The task was to set the biaxial strain in the (0001) plane so that GaInP2 (P3m1) had an in-plane stress of −2.71 GPa, within 0.50 GPa. Calculations with HSE06 in VASP answered it. We could run the calculations at -3, -1.5, +1.5 and +3 % and at no other settings.

First we tried +1.5 %. That gave 2.36 GPa. The current value was too high. The next step followed from the fact that more stretching needs more tensile stress. We chose −3 %. It gave −5.84 GPa. From the last two runs, a straight line gave about −1.3 %. We took −1.5 %, the closest available. It gave −2.87 GPa. That fell within the tolerance. No further run was needed.

Here is the full record of runs, from first to last.

```
strain (%)	in-plane stress (GPa)
1.5	2.36
-3	-5.84
-1.5	-2.87
```